Which of 11 films with (100) faces has a work function of 4.86 eV, within 0.02 eV? I calculate the work function with PBEsol in the unnamed code, one candidate at a time.

The table shows the mean nearest-neighbour distance of the candidates, taken from earlier calculations.

```
candidate         crystal structure                    film  mean nearest-neighbour distance (Å)
W5Mo2(100)                     Fmmm                   4.7 Å                                 2.54
MnP(100)                       Pnma                   5.1 Å                                 2.27
CuAu5Sn6(100)                  C2/m                   6.6 Å                                 2.72
ThAg2SnP2O2(100)                  –  8 Å, Sn at the surface                                 2.32
TaPd8(100)                   I4/mmm                   8.2 Å                                 2.68
MnGaNi2(100)                      –  8 Å, Mn at the surface                                 2.44
CoRh(100)                      C2/m                  16.6 Å                                 2.50
YSc2In2N5(100)                 C2/m                   4.7 Å                                 2.12
Al3Ru4Mo(100)                I4/mmm                  10.6 Å                                 2.55
Al2Ru(100)                     Fddd                  10.6 Å                                 2.50
Mg3Zn2O5(100)                  C2/m                  17.3 Å                                 2.03
```

Among films with (100) faces, a larger mean nearest-neighbour distance mostly goes with a smaller work function, as earlier results show. This tells me which candidate to try.

The first candidate is W5Mo2(100). Its work function comes out as 4.27 eV. That is too low, so I turn to a crystal with a smaller mean nearest-neighbour distance: YSc2In2N5(100), whose mean nearest-neighbour distance is 2.12 Å. It gives 5.00 eV. The linear estimate from the last two results is a mean nearest-neighbour distance of about 2.20 Å. Among the remaining crystals, MnP(100) with 2.27 Å is nearest, and its result is 4.95 eV. To bring the value down, I go to a crystal with a larger mean nearest-neighbour distance: ThAg2SnP2O2(100) (2.32 Å). It gives 4.85 eV. This crystal meets the requirement, so no further candidates need to be checked.